The strain normal to the plane of HfSiO4 (I4_1/amd) depends on the biaxial strain in the (110) plane, and the task is to find the setting at which it equals −2.213 % within 0.200 %. All calculations use r2SCAN in the unnamed plane-wave code. For this question, the available settings are -2, -1, +1 and +2 %. Runs at any setting in between cannot be made.

The first calculation, at −2 %, gives 2.344 %. A crystal that is stretched in a plane usually gets thinner across it, as is known from physics. With the current value too high, this fixes the side on which the next setting lies, and +1 % was therefore run. Its result was −1.152 %. Drawing a straight line through the last two runs places the target near +1.9 %. The closest setting that can be used is +2 %, and there the result is −2.291 %. This is within the tolerance, and the search ends here after three runs.